The biaxial strain in the (001) plane needed for a target volume per atom in CoRhRu2 (Pmm2)

This search looks for the biaxial strain in the (001) plane at which the volume per atom of CoRhRu2 (Pmm2) hits 12.84 Å³ to within 0.03 Å³, using PBEsol as implemented in VASP. Calculations can be done at 0, +1, +2 and +3 %, and at no other setting.

We start at 0 % and get 12.68 Å³. The value so far is too low. Since stretching a crystal usually gives it more volume, the next setting to try is +2 %, which gives 13.02 Å³.

The linear estimate from the two latest results is about +0.9 %. At +1 %, the nearest available setting, the result is 12.85 Å³. This is close enough to the target of 12.84 Å³, and the search stops after three runs.